# Strain along [010] under uniaxial stress required for a specified uniaxial stress in Al3As2P (Imm2)

Objective: find the strain along [010] under uniaxial stress at which the uniaxial stress of Al3As2P (Imm2) reaches 1.52 GPa, within 0.20 GPa. Method: PBEsol calculations in the unnamed code. Runs are available only at the following settings: -2, -1, +1 and +2 %.

The first run, at −2 %, gives −2.31 GPa. The current value is too low. Since more stretching needs more tensile stress, the next run uses +1 %. It gives 1.08 GPa.

Continuing in the same direction, the run at +2 % gives 2.12 GPa. The results for the adjacent settings +1 % and +2 % enclose 1.52 GPa, yet each lies outside the tolerance. The closest result belongs to +1 % and amounts to 1.08 GPa. Joining the two results by a straight line gives an estimate of about +1.4 % for the target.